Worked solution: a target maximum zone-centre phonon frequency without LO shift among crystals that contain selenium

I want to find, among 8 crystals that contain selenium, one with a maximum zone-centre phonon frequency without LO shift of 207.48 cm⁻¹ within 10.00 cm⁻¹. Each candidate is calculated separately with PBEsol in Quantum ESPRESSO. From earlier calculations, the candidates have the following mean nearest-neighbour distances.

```
candidate,structure,mean nearest-neighbour distance (Å)
Zn2BeSeS2,I-4m2,2.25
Cd3HgSeS3,P3m1,2.55
KNaSe,Pnma,3.04
Al2Se2S,Cm,2.33
Ca3Te2Se,P-6m2,3.07
BaSe3,C2/m,2.80
Cd4HgTe3Se2,R3m,2.71
PbSe,zinc blende,2.93
```

I choose using a trend from earlier results for crystals that contain selenium: where the mean nearest-neighbour distance is larger, the maximum zone-centre phonon frequency without LO shift is mostly lower.

1. I start with Al2Se2S, whose maximum zone-centre phonon frequency without LO shift comes out as 424.70 cm⁻¹.
2. The result is above the target. Next I try BaSe3, whose mean nearest-neighbour distance is larger (2.80 Å), and obtain 170.21 cm⁻¹.
3. I draw a straight line through the last two results. It meets the target at a mean nearest-neighbour distance near 2.73 Å, so I take Cd4HgTe3Se2, with 2.71 Å, and get 182.38 cm⁻¹.
4. A straight line through the last two results puts the target at a mean nearest-neighbour distance of about 2.52 Å. Of the crystals left, Cd3HgSeS3 comes nearest (2.55 Å), and it gives 286.26 cm⁻¹.

Answer: no match found. Going by the results so far and the rule I followed, the mean nearest-neighbour distance of the wanted crystal should lie between 2.55 Å and 2.71 Å. No untried candidate falls in this interval. The nearest value came from Cd4HgTe3Se2, with 182.38 cm⁻¹.